Candidates are 16 films with (010) faces. Want ionisation energy at 2.2 eV, within 0.2 eV. PBEsol in Quantum ESPRESSO, one at a time. Each candidate already has a calculated mean nearest-neighbour distance. The values are below.

```json
[
  {"candidate": "AlIn5As6(010)", "crystal structure": "Cm", "film": "6.4 Å", "mean nearest-neighbour distance (Å)": 2.569},
  {"candidate": "Ga3InAs2P2(010)", "crystal structure": "Cm", "film": "8.0 Å", "mean nearest-neighbour distance (Å)": 2.386},
  {"candidate": "LaY3O6(010)", "crystal structure": "Cm", "film": "5.5 Å", "mean nearest-neighbour distance (Å)": 2.171},
  {"candidate": "Sr2PdO3(010)", "crystal structure": "Immm", "film": "7.9 Å", "mean nearest-neighbour distance (Å)": 2.152},
  {"candidate": "SnSiO4(010)", "crystal structure": "Cmmm", "film": "16.1 Å", "mean nearest-neighbour distance (Å)": 1.843},
  {"candidate": "HfSnO4(010)", "crystal structure": "P2_1/c", "film": "4.8 Å", "mean nearest-neighbour distance (Å)": 1.976},
  {"candidate": "YTaO4(010)", "crystal structure": "P2_1/c", "film": "4.9 Å", "mean nearest-neighbour distance (Å)": 1.929},
  {"candidate": "Li2AlGaO4(010)", "crystal structure": "C2/m", "film": "7.1 Å", "mean nearest-neighbour distance (Å)": 1.896},
  {"candidate": "B4PN3(010)", "crystal structure": "Cm", "film": "5.4 Å", "mean nearest-neighbour distance (Å)": 1.485},
  {"candidate": "NaCoF4(010)", "crystal structure": "Cmmm", "film": "10.7 Å", "mean nearest-neighbour distance (Å)": 1.957},
  {"candidate": "Sn2TeS(010)", "crystal structure": "Cm", "film": "8.5 Å", "mean nearest-neighbour distance (Å)": 2.723},
  {"candidate": "Ba2Sn(010)", "crystal structure": "Pnma", "film": "5.5 Å", "mean nearest-neighbour distance (Å)": 3.408},
  {"candidate": "CsO(010)", "crystal structure": "Immm", "film": "12.7 Å", "mean nearest-neighbour distance (Å)": 2.170},
  {"candidate": "MgGeN2(010)", "crystal structure": "Pna2_1", "film": "9.9 Å", "mean nearest-neighbour distance (Å)": 1.879},
  {"candidate": "Cu2SnS3(010)", "crystal structure": "Cc", "film": "17.1 Å", "mean nearest-neighbour distance (Å)": 2.280},
  {"candidate": "Si2As2O(010)", "crystal structure": "Cmc2_1", "film": "12.6 Å", "mean nearest-neighbour distance (Å)": 1.930}
]
```

We pick using a trend seen before in films with (010) faces. Those with a larger mean nearest-neighbour distance mostly have a lower ionisation energy. The trend is not assumed beyond films with (010) faces.

Started with Sn2TeS(010). Got 4.5 eV. The value is too high. With a larger mean nearest-neighbour distance of 3.408 Å, Ba2Sn(010) is next and gives 2.1 eV. This is the one. We stop here.